Among 9 films that contain indium, one with a surface energy of 0.78 J/m², within 0.02 J/m², is sought. Calculations use PBE in VASP 6.6.1, one candidate per run.

The candidates and their mean nearest-neighbour distances, from earlier calculations:

| candidate | crystal structure | film | mean nearest-neighbour distance (Å) |
|---|---|---|---|
| In3As2P(11-20) | P3m1 | 4.3 Å | 2.5741 |
| InP(10-10) | wurtzite | 14.5 Å | 2.5465 |
| MgIn(101) | P4/mmm | 13.1 Å | 3.1728 |
| In3Sb2As(100) | I-4m2 | 6.9 Å | 2.7792 |
| AlGaInP3(010) | Imm2 | 6.0 Å | 2.4099 |
| InPb(11-20) | R-3m | 10.5 Å | 3.3256 |
| Sc3In2N5(100) | C2/m | 4.7 Å | 2.1429 |
| In5As4P(100) | I-4m2 | 8.7 Å | 2.6311 |
| In2Se3(110) | Imm2 | 11.6 Å | 2.5688 |

Earlier results for films that contain indium show that those with a larger mean nearest-neighbour distance mostly have a lower surface energy. This guides the choice of the next candidate.

The search starts with In3Sb2As(100): surface energy is 0.40 J/m².

InP(10-10) follows, chosen for its smaller mean nearest-neighbour distance of 2.5465 Å. Result: 0.51 J/m².

To raise the value, AlGaInP3(010) (mean nearest-neighbour distance 2.4099 Å, so smaller) is tried: 0.77 J/m².

That meets the target within the tolerance. This crystal is the one sought, and the search ends here.